In this exercise, we search 10 crystals that contain nitrogen for one with an effective electron mass of 0.798 mₑ, to within 0.030 mₑ. Each candidate is calculated separately with mBJ in VASP 6.6.1. The atomic positions and cell shapes were relaxed with PBE first. We start from the band gap of each candidate, which earlier calculations provide. The values are collected below.

| candidate | band gap (eV) |
|---|---|
| Sc2AlGaN4 (Pmm2) | 2.33 |
| AlGaIn6N8 (Cm) | 1.17 |
| YAlGa2N4 (Pm) | 2.50 |
| ZnIn6SiN8 (P3m1) | 0.69 |
| Al2InBN4 (Pm) | 2.88 |
| ScAl4GaIn2N8 (Cm) | 2.88 |
| B6As2PN3 (P31m) | 0.67 |
| AlGaN2O8 (C2) | 6.88 |
| MgSnN2 (P3m1) | 0.60 |
| YScIn2N4 (Pmm2) | 2.25 |

Earlier results tell us something useful here: among crystals that contain nitrogen, the effective electron mass is mostly larger when the band gap is larger. The choice of candidates follows this trend. For YAlGa2N4, our first candidate, the calculation gives 0.256 mₑ. Too low. Next is AlGaN2O8, whose band gap is larger, at 6.88 eV. Its result is 0.803 mₑ. That is close enough to the target of 0.798 mₑ, so the search ends with this crystal after two runs.